The question addressed was at what biaxial strain in the (001) plane the mean nearest-neighbour distance of Al7GaAs8 (P-4m2) would be 2.471 Å, with a tolerance of 0.001 Å. It was answered by a series of PET-OMat-S+D3(BJ) calculations in UPET 0.3.1. The calculations were restricted to 0, +1, +2 and +3 %, and no other settings were available.

At +1 %, the initial calculation yielded 2.463 Å.

The current value was too low, and because stretching a crystal usually moves its atoms apart, the search turned to the side this implied. At +2 % the result was 2.471 Å. The search was completed at +2 %, where the value of 2.471 Å met the target.